## Screening point defects in crystals that contain molybdenum by defect formation energy

We search among 14 point defects in crystals that contain molybdenum for one with a defect formation energy of 1.97 eV within 0.20 eV, computing one candidate at a time with PET-OMat-S in UPET 0.3.1. Earlier calculations give the maximum shift of a host atom for every candidate, as the following table shows.

| candidate | crystal structure | defect | max. shift of a host atom (Å) |
|---|---|---|---|
| WMoSi2 | P-6m2 | Mo-on-W antisite, cell of 36 atoms | 0.01 |
| TiMoC2 | R-3m | Ti vacancy, cell of 27 atoms | 0.12 |
| WMo3N4 | P-6m2 | Mo vacancy (site 2 of 2), cell of 31 atoms | 0.10 |
| W3MoSi7Ge | Pm | Si vacancy (site 2 of 7), cell of 23 atoms | 0.11 |
| AlMo4P2C | P-3m1 | Mo vacancy (next to 3 P), cell of 31 atoms | 0.18 |
| TaMo2Si2C5 | P3m1 | C vacancy (site 2 of 5), cell of 39 atoms | 0.42 |
| PtIrMo6 | Pm-3 | Ir-on-Pt antisite, cell of 32 atoms | 0.01 |
| AlMo3 | Pm-3n | Al-on-Mo antisite, cell of 32 atoms | 0.03 |
| Mo3B2 | P4/mbm | Mo vacancy (6-fold site), cell of 29 atoms | 0.07 |
| ZrMo2 | I4_1/amd | Mo vacancy, −0.8% biaxial strain in the (001) plane, cell of 23 atoms | 0.08 |
| Ti2NbAl12Mo | Pmmm | Mo-on-Al antisite (site 6 of 6), cell of 32 atoms | 0.10 |
| WMoN2 | P3m1 | N vacancy (site 4 of 4), cell of 31 atoms | 0.06 |
| TiMoSi2C4 | P3m1 | C-on-Si antisite (site 2 of 2), cell of 32 atoms | 0.28 |
| VMoN2 | P6_3/mmc | V vacancy, cell of 31 atoms | 0.12 |

Earlier results for point defects in crystals that contain molybdenum show that those with a larger maximum shift of a host atom mostly have a higher defect formation energy. This guides the choice of the next candidate. We begin with the Ti vacancy in TiMoC2 and find 4.86 eV. The result lies above the target. We move to a smaller maximum shift of a host atom and choose the Mo-on-W antisite in WMoSi2 (0.01 Å), which yields -0.46 eV. A straight line through the two latest results points to a maximum shift of a host atom near 0.06 Å. Of the candidates left, the N vacancy in WMoN2 (0.06 Å) fits best. It gives 1.38 eV. From a linear estimate through the last two points, the target lies at a maximum shift of a host atom of about 0.08 Å. The Mo vacancy in ZrMo2, at 0.08 Å, comes closest and returns 2.82 eV. Too high. Next comes the Mo vacancy in Mo3B2, with a smaller maximum shift of a host atom of 0.07 Å. We obtain 2.07 eV. That is within the tolerance, so the search has found its crystal.